Among 14 crystals that contain beryllium, we looked for a Young's modulus of 111 GPa to within 5 GPa, calculating one candidate at a time with SevenNet-l3i5 in SevenNet. The table below lists the mean nearest-neighbour distance of each candidate, taken from earlier calculations.

```json
[
  {"candidate": "MnBe3Se4", "structure": "P-43m", "mean nearest-neighbour distance (Å)": 2.3159},
  {"candidate": "MnBeSe2", "structure": "P-4m2", "mean nearest-neighbour distance (Å)": 2.3587},
  {"candidate": "Be3CdTe4", "structure": "P-43m", "mean nearest-neighbour distance (Å)": 2.5442},
  {"candidate": "MgBe3O4", "structure": "P3m1", "mean nearest-neighbour distance (Å)": 1.6586},
  {"candidate": "BeSe", "structure": "zinc blende", "mean nearest-neighbour distance (Å)": 2.2443},
  {"candidate": "MgBeSi2As4", "structure": "I-4", "mean nearest-neighbour distance (Å)": 2.3598},
  {"candidate": "Be2Hg2SeS3", "structure": "P3m1", "mean nearest-neighbour distance (Å)": 2.3010},
  {"candidate": "BeCdSeS", "structure": "Pmm2", "mean nearest-neighbour distance (Å)": 2.3054},
  {"candidate": "LaYBe2O5", "structure": "Cc", "mean nearest-neighbour distance (Å)": 1.7907},
  {"candidate": "Zn6Be2TeSeS6", "structure": "Pm", "mean nearest-neighbour distance (Å)": 2.3218},
  {"candidate": "BeCu3O4", "structure": "P3m1", "mean nearest-neighbour distance (Å)": 1.8256},
  {"candidate": "La2YScBe4O10", "structure": "P1", "mean nearest-neighbour distance (Å)": 1.7651},
  {"candidate": "LiBeCuIr", "structure": "F-43m", "mean nearest-neighbour distance (Å)": 2.4272},
  {"candidate": "Be2Si2AsP3", "structure": "Pm", "mean nearest-neighbour distance (Å)": 2.2010}
]
```

The choice followed earlier results for crystals that contain beryllium, in which a larger mean nearest-neighbour distance was mostly accompanied by a lower Young's modulus.

A first calculation for MnBe3Se4 gave 84 GPa.

This was too low, so a crystal with a smaller mean nearest-neighbour distance came next: Be2Si2AsP3, whose mean nearest-neighbour distance is 2.2010 Å. It gave 110 GPa.

So this was the crystal in question, found after two runs.